There are 13 crystals of space group R3m to choose from. The target is a minimum optical phonon frequency of 37.02 cm⁻¹, with a tolerance of 2.00 cm⁻¹. The candidates are calculated one after another with PBEsol in GPAW. The mean atomic mass does not need to be calculated. The table lists it for every candidate.

```
candidate    mean atomic mass (u)
Cs2TeBr3Cl3                    82
RbBrO3                         43
MgZnSe2                        62
Ba2HF3                         55
CsBrO3                         52
CdSnBiP                       118
KBrO3                          33
ZrSiC2                         36
MnInH3                         35
TlBiTeSe                      155
CdSnSbP                        96
Zn2TeSe                        84
TaGeC2                         69
```

The choice of candidate follows earlier results. For crystals of space group R3m, the minimum optical phonon frequency mostly falls as the mean atomic mass rises.

The first crystal to be calculated is Ba2HF3. It gives 64.56 cm⁻¹.

The value lies above the target. A crystal with a higher mean atomic mass is therefore next. This is Zn2TeSe, at 84 u. The result is 46.07 cm⁻¹.

A linear estimate from the last two results gives a mean atomic mass of about 98 u. The closest remaining candidate is CdSnSbP, at 96 u. Its result is 40.37 cm⁻¹.

The last result is above the target. So I looked for a higher mean atomic mass. CdSnBiP has a mean atomic mass of 118 u and gives 36.29 cm⁻¹.

The target of 37.02 cm⁻¹ is met within the tolerance. The search over crystals took four runs.